**Crystals that contain sulfur screened for a target effective hole mass**

We search 8 crystals that contain sulfur for an effective hole mass of 0.133 mₑ, within 0.030 mₑ. Each candidate needs its own calculation. These use vdW-DF2 in SIESTA 5.4.2. The atomic positions and cells had already been relaxed with PBE+D3(BJ). The table below lists the minimum direct gap of each candidate from earlier calculations.

<table>
<tr><th>candidate</th><th>minimum direct gap (eV)</th></tr>
<tr><td>WMoTeS3 (Pmn2_1)</td><td>1.320</td></tr>
<tr><td>In3Se2S (Cm)</td><td>0.374</td></tr>
<tr><td>W4TeS7 (Cm)</td><td>1.568</td></tr>
<tr><td>GaInSeS (Cm)</td><td>0.685</td></tr>
<tr><td>MoSeS (Cm)</td><td>1.256</td></tr>
<tr><td>W4MoS10 (Cm)</td><td>1.446</td></tr>
<tr><td>Sn4Se5S3 (Cm)</td><td>0.870</td></tr>
<tr><td>WMo2S6 (Cm)</td><td>0.906</td></tr>
</table>

Earlier results for crystals that contain sulfur show a trend. Those with a larger minimum direct gap mostly have a larger effective hole mass. We use this to choose the next candidate.

The first candidate is WMoTeS3. Its effective hole mass comes out as 0.866 mₑ.

This is too high. So we pick a crystal with a smaller minimum direct gap: In3Se2S, with 0.374 eV. It gives 0.125 mₑ.

The value agrees with 0.133 mₑ within the tolerance. So this crystal is the one we wanted.